**Selecting from crystals that contain selenium by density**

The aim is to find, among 13 crystals that contain selenium, a crystal whose density is 6.00 g/cm³ to within 0.10 g/cm³. The density was computed with PET-MAD-S 1.6 in UPET, one candidate at a time.

For all candidates, the mean atomic mass is already known. The values are given in the following table.

| candidate | mean atomic mass (u) |
|---|---|
| NaYSe2 (R-3m) | 67 |
| In2Cu2Se3S (C2) | 78 |
| Zn2HgTe2Se (Imm2) | 111 |
| Mg2SeS (Fmmm) | 40 |
| BaSeS (Cc) | 83 |
| NaAuSe (P6_3/mmc) | 100 |
| MgZn3SeS3 (Cm) | 49 |
| NaSbSe2 (P2/c) | 76 |
| PtSe (NiAs type) | 137 |
| TeSe3 (R-3c) | 91 |
| Mg3Te2Se (I-4m2) | 68 |
| RbTe2Se6 (R-3m) | 90 |
| Mg5Se2S3 (Cm) | 38 |

In earlier results for crystals that contain selenium, the mean atomic mass and the density mostly rise together, so that a higher mean atomic mass goes with a higher density. We use this to pick candidates. A first calculation for RbTe2Se6 gives 4.31 g/cm³. Since the result is too low, we moved to a higher mean atomic mass and calculated Zn2HgTe2Se (111 u), obtaining 6.41 g/cm³. A linear estimate from the last two results places the target near a mean atomic mass of 107 u. The closest remaining candidate is NaAuSe, at 100 u, which gives 7.19 g/cm³. With NaAuSe, the result went the wrong way, which means the mean atomic mass is not all that counts. We nevertheless continue the search. Since the result is too high, we moved to a lower mean atomic mass and calculated TeSe3 (91 u), obtaining 6.05 g/cm³. This crystal therefore meets the requirement, and no further candidates need to be calculated.